For WMoO6 (P4/nmm), the volume per atom depends on the biaxial strain in the (110) plane. The aim is to find the setting that gives 14.22 Å³ within a tolerance of 0.02 Å³, and PET-MAD-S 1.6 calculations in UPET are used for this. Only a limited set of settings is available for the calculations, namely -0.5, 0, +0.5 and +1 %.

A starting value of 14.36 Å³ is obtained at +1 %. It is known that stretching a crystal usually gives it more volume. With the current value too high, the setting is therefore moved to +0.5 %, and 14.22 Å³ is obtained. Since this lies within the tolerance, no further run is needed.